Which of 11 crystals that contain niobium has a mean nearest-neighbour distance of 2.67 Å, within 0.03 Å? The mean nearest-neighbour distance is calculated with MACE-MPA-0 in MACE 0.3.16, one candidate at a time. The mean atomic mass of each candidate is already known:

\begin{tabular}{lr}
\hline
candidate & mean atomic mass (u) \\
\hline
NbCrO4 (I4\_1md) & 35 \\
TaNb2VO10 (P1) & 41 \\
Cs4NbBiBr4Cl8 (C2/m) & 80 \\
Ti3Nb3Al2C4 (P3m1) & 44 \\
TiNbVMoSi4 (Pmm2) & 50 \\
BaSrHfNbO6 (P4\_2/mmc) & 59 \\
NbW2Si6 (C222) & 70 \\
TaNbWAsP2 (Cm) & 99 \\
Nb6InSi (Pm-3) & 88 \\
NbP (WC type) & 62 \\
NbGe2 (Pnma) & 79 \\
\hline
\end{tabular}

Among crystals that contain niobium, a higher mean atomic mass has mostly gone with a larger mean nearest-neighbour distance in earlier results, and the choice follows this.

For NbCrO4, the first candidate, the result is 1.97 Å. Too low. Next comes Cs4NbBiBr4Cl8, with a higher mean atomic mass of 80 u, giving 2.82 Å. A linear estimate gives a mean atomic mass of about 72 u. The closest remaining candidate is NbW2Si6, at 70 u, with 2.56 Å. A straight line through the last two results puts the target at a mean atomic mass of about 74 u. Of those left, NbGe2 comes nearest (79 u) and gives 2.67 Å. This is the crystal that was sought, and the search ends.